**ZnCdSe2 (Cm): finding the thickness of a film with (010) faces for a given electron affinity**

The electron affinity of ZnCdSe2 (Cm) is to be brought to 4.053 eV, within 0.030 eV, by choosing the thickness of a film with (010) faces. Each run is a PBEsol calculation in GPAW. Restrict the search to 4.1, 6.2, 8.3 and 10.3 Å, since these are the only settings at which runs can be carried out.

We start at 10.3 Å and obtain 4.146 eV.

The first run, at the outermost setting, gave a value that is too high. With that, the search can only move in one direction. Next comes 8.3 Å, with a result of 4.051 eV.

The target of 4.053 eV is met at 8.3 Å (4.051 eV), after two runs.